Goal: find the thickness of a film with (110) faces at which the surface energy of InP (zinc blende) reaches 0.578 J/m², within 0.006 J/m². We run PBEsol calculations in GPAW 26.7.0. The only settings we can calculate are 4.2, 8.4, 12.5 and 16.7 Å.

At 16.7 Å the calculation returns 0.698 J/m². The first run sits at an end of the available settings and comes out too high. That leaves settings on one side only. Next is 8.4 Å, which gives 0.687 J/m². Still short of the target after a step in the right direction. A run further on, at 4.2 Å, gives 0.575 J/m². This meets the target of 0.578 J/m², so no further runs are needed.

All runs so far appear here in order:

| thickness (Å) | surface energy (J/m²) |
|---|---|
| 16.7 | 0.698 |
| 8.4 | 0.687 |
| 4.2 | 0.575 |